## Crystals of the CdI2 type: selecting by mean nearest-neighbour distance

The task is to find, among 13 crystals of the CdI2 type, one with a mean nearest-neighbour distance of 2.9107 Å, within 0.0100 Å. Candidates are calculated one by one with PBEsol in GPAW.

The table gives the mean atomic mass, known for all candidates.

| candidate | mean atomic mass (u) |
|---|---|
| NiSi2 | 38 |
| Al2Cu | 39 |
| Ta2Nb | 152 |
| Al2Ni | 38 |
| LiSi2 | 21 |
| Co2Rh | 74 |
| VTe2 | 102 |
| Ta2Ge | 145 |
| CoRu2 | 87 |
| NaGe2 | 56 |
| NiTe2 | 105 |
| Ta2Si | 130 |
| WMo2 | 125 |

For crystals of the CdI2 type, a higher mean atomic mass mostly goes with a larger mean nearest-neighbour distance. We use this to pick the next candidate.

For Ta2Si, the first candidate, the calculation gives 2.5561 Å. The last result is too low. So a crystal with a higher mean atomic mass is next: Ta2Nb, with 152 u. It gives 2.9065 Å. This is the crystal that was sought.